Finding the share of N replaced by Cl that gives Zr3HfN4 (Imm2) a set lattice parameter b

We want the share of N replaced by Cl at which the lattice parameter b of Zr3HfN4 (Imm2) reaches 10.9377 Å, within 0.0400 Å. r2SCAN calculations in the unnamed code answer this. We can run the calculation only at 0, 6.25, 12.5 and 25 %.

At 12.5 % the calculation gives 11.2677 Å. This is above the target. We do not yet know the direction, so a second run at 6.25 % follows. It yields 11.1053 Å. One step more in the same direction: 0 %. The result is 10.9395 Å. The search ends here. 0 % gives 10.9395 Å, which meets the target of 10.9377 Å.

Read the table from top to bottom to follow the runs as they happened.

| share replaced (%) | b (Å) |
|---|---|
| 12.5 | 11.2677 |
| 6.25 | 11.1053 |
| 0 | 10.9395 |